**GeSnTeSe (Pmc2_1): minimum direct gap against biaxial strain in the (100) plane**

Target: minimum direct gap of GeSnTeSe (Pmc2_1) at 0.952 eV ± 0.010 eV. Variable: biaxial strain in the (100) plane. Method r2SCAN+rVV10, program VASP. Runs are available only at -2, -1, 0, +1 and +2 %.

Initial setting 0 %, result 0.829 eV.

To see which way to go from a value that is too low, run at -2 %. It gives 0.715 eV.

A line through the last two results gives about +2.2 %. Nearest setting is +2 %, result 0.957 eV.

The result is close enough to 0.952 eV. Search ends.